To find out at which biaxial strain in the (0001) plane the density of Y2C (R-3m) equals 4.22 g/cm³ to within 0.02 g/cm³, a series of r2SCAN calculations was run in the unnamed code. Only the settings 0, +1.5, +3 and +4.5 % were available for the runs.

I started with a run at 0 %, which gives 4.54 g/cm³. It is known that stretching a crystal usually lowers its density. As the current value was too high, this pointed towards +3 %, and that run returned 4.33 g/cm³.

A linear estimate from the last two runs puts the target near +4.6 %, so I chose the nearest available setting, +4.5 %, where the result is 4.23 g/cm³. That is within the tolerance, so this run concluded the search.